Which of 12 crystals of space group R3m has a minimum optical phonon frequency of 25 cm⁻¹, within 3 cm⁻¹? We calculate the minimum optical phonon frequency one candidate at a time with PBE in VASP.

Earlier calculations provide the following mean nearest-neighbour distances for the candidates.

```
candidate    mean nearest-neighbour distance (Å)
CsClO3                                      1.87
MnCdS2                                      2.46
Si9Sn                                       2.38
Al4GaAs5                                    2.48
YAlN2                                       2.00
YSc2AlN4                                    2.24
Al4Ga3As7                                   2.48
GaIn3Bi2As2                                 2.73
MgZn2CdO4                                   2.01
Al5As3P2                                    2.42
GeSb7                                       2.86
GaBSbP                                      2.16
```

In earlier results for crystals of space group R3m, candidates with a larger mean nearest-neighbour distance were mostly those with a lower minimum optical phonon frequency. This informs which one we try next. The first result, for MgZn2CdO4, is 45 cm⁻¹. To bring the value down, the search moves to a larger mean nearest-neighbour distance and takes GaBSbP (2.16 Å), which gives 85 cm⁻¹. For GaBSbP, the value went the wrong way despite its mean nearest-neighbour distance, which shows that other factors matter too. The search goes on. To bring the value down, the search moves to a larger mean nearest-neighbour distance and takes GaIn3Bi2As2 (2.73 Å), which gives 24 cm⁻¹. That matches the target of 25 cm⁻¹, so this is the crystal sought.